In this protocol the biaxial strain in the (0001) plane is varied until the maximum atomic spin moment of BiFeO3 (R3c), calculated with PBEsol in GPAW, matches 2.87 μB within 0.01 μB. Runs are available at 0, +0.5, +1 and +1.5 % and at no other setting.

A first calculation at +1 % gives a value of 2.84 μB.
Since the value is too low and a single point cannot indicate which way to proceed, a second run at 0 % follows. It gives 2.78 μB.
A linear estimate based on the two latest runs puts the target near +1.50 %. Running at +1.5 %, the nearest available setting, we obtain 2.87 μB.
Since this falls inside the tolerance, the search ends, after three runs in total.